**Tuning the volume per atom of Mo4Se7S (P3m1) by biaxial strain in the (0001) plane**

At what biaxial strain in the (0001) plane is the volume per atom of Mo4Se7S (P3m1) equal to 20.98 Å³, within 0.07 Å³? We answer with PET-MAD-S 1.6+D3(BJ) runs in UPET 0.3.1. Only the settings -2, -1, 0, +1 and +2 % can be used for runs.

We begin at -1 % and obtain 19.98 Å³.

With the value too low and given that stretching a crystal usually gives it more volume, the search moves to 0 %. Result: 20.31 Å³.

Drawing a straight line through the last two points puts the target near +2.0 %. We run the nearest setting, +2 %, and get 20.98 Å³.

This matches 20.98 Å³ within the tolerance, which ends the search.

For reference, all runs of this exercise are tabulated below in the order performed.

```
strain (%)  volume per atom (Å³)
-1                         19.98
0                          20.31
2                          20.98
```